One candidate at a time, WC calculations in GPAW are used to find which of 13 crystals of three elements reaches a band gap of 1.16 eV, to within 0.05 eV. The calculations used structures previously relaxed with PBEsol.

The candidates are listed with their known mean atomic masses:

\begin{tabular}{lr}
\hline
candidate & mean atomic mass (u) \\
\hline
Hg2AsI (R-3m) & 150.75 \\
MgZn2O3 (P3m1) & 33.84 \\
TaCo2Rh (P4/mmm) & 100.43 \\
PdPtTe2 (P-3m1) & 139.18 \\
Ti5Pd3Si8 (Pm) & 48.95 \\
Cd3Te2Se (I-4m2) & 111.90 \\
InAlN2 (Cm) & 42.45 \\
AlGaO3 (C2/m) & 28.94 \\
Hg4SeS3 (P3m1) & 122.19 \\
CoSbS (P2\_13) & 70.92 \\
GaIn2As3 (Cc) & 87.35 \\
GeSn2N4 (P2\_1/m) & 52.30 \\
WSnS5 (C2) & 66.12 \\
\hline
\end{tabular}

In earlier results for crystals of three elements, the band gap is mostly smaller where the mean atomic mass is higher. This was taken as a guide for the search among crystals of three elements.

Starting with AlGaO3, a band gap of 3.30 eV is obtained.

Since the result is too high, Cd3Te2Se follows, its mean atomic mass being higher at 111.90 u. It gives 0.49 eV.

The target corresponds, by a straight line through the two latest results, to a mean atomic mass of about 92.12 u. GaIn2As3 is closest at 87.35 u. It gives 0.00 eV.

Departure from the rule of thumb at GaIn2As3: the result moved away from the target. More than the mean atomic mass is involved. The search is continued. Since the result is too low, MgZn2O3 follows, its mean atomic mass being lower at 33.84 u. It gives 1.19 eV.

With this result the search ends, since this crystal is the one being looked for.